**Locating a required ionisation energy among films with (11-20) faces**

Among 12 films with (11-20) faces, a crystal with an ionisation energy of 7.110 eV, within 0.060 eV, is sought. Candidates are calculated one after another with LDA, using SIESTA. The crystal structures had been relaxed with PBEsol beforehand.

The table below lists the band gap of each candidate, as obtained in earlier calculations.

| candidate | crystal structure | film | band gap (eV) |
|---|---|---|---|
| GaInSbN(11-20) | P3m1 | 3.9 Å | 1.4 |
| In5As3P2(11-20) | R3m | 4.2 Å | 1.6 |
| Al2SbAs(11-20) | R3m | 8.4 Å | 0.9 |
| MgGaInO4(11-20) | R3m | 5.0 Å | 1.5 |
| Si2GeSn(11-20) | P3m1 | 8.1 Å, H-capped | 1.4 |
| Al2O3(11-20) | R3m | 6.0 Å | 4.0 |
| YCuTe2(11-20) | P3m1 | 6.4 Å | 0.6 |
| Zn5Se2S3(11-20) | R3m | 5.8 Å | 2.8 |
| Ga3In2P5(11-20) | R3m | 4.0 Å | 1.8 |
| Al3In2AsP4(11-20) | R3m | 4.0 Å | 2.0 |
| Na3LiS4(11-20) | P-6m2 | 8.6 Å | 1.2 |
| InBAs2(11-20) | R3m | 7.6 Å | 0.5 |

Earlier results show a trend for films with (11-20) faces: those with a larger band gap mostly have a higher ionisation energy. Candidates are chosen with this in mind. The first crystal taken up is Si2GeSn(11-20), and its ionisation energy is found to be 4.831 eV. This is below the target, so a crystal with a larger band gap is taken next. The choice is Al2O3(11-20), whose band gap is 4.0 eV, and it gives 7.116 eV. This satisfies the tolerance, so the crystal is the one sought. The search required two runs in total.